We search 10 crystals that contain tungsten for a formation energy of −0.6741 eV/atom, allowing a deviation of 0.0300 eV/atom. The calculations, one candidate at a time, use r2SCAN+rVV10 in VASP 6.6.1.

Before starting, we gather the mean nearest-neighbour distance of each candidate from earlier calculations in the following table.

| candidate | mean nearest-neighbour distance (Å) |
|---|---|
| W2Si3Ge (Amm2) | 2.60 |
| Ba2ZnWO6 (Fm-3m) | 2.14 |
| TiNbW2Se8 (Pmm2) | 2.54 |
| Ti3WSi4 (Pmmm) | 2.56 |
| NbWSe2S2 (Pm) | 2.46 |
| W2TeS3 (P3m1) | 2.47 |
| W2Se3S (Pmn2_1) | 2.49 |
| ReWTe4 (P-6m2) | 2.71 |
| TiWC (R3m) | 2.10 |
| W3MoSe8 (P-6m2) | 2.53 |

Since earlier results for crystals that contain tungsten show that those with a larger mean nearest-neighbour distance mostly have a higher formation energy, we let the mean nearest-neighbour distance guide our choice. The first candidate is W2Si3Ge, and the calculation gives −0.2051 eV/atom. The result lies above the target. Following the rule of thumb, we pick a crystal whose mean nearest-neighbour distance is smaller, namely W2Se3S (2.49 Å), and obtain −0.6909 eV/atom. With this result the search is over, because this crystal is the one being sought.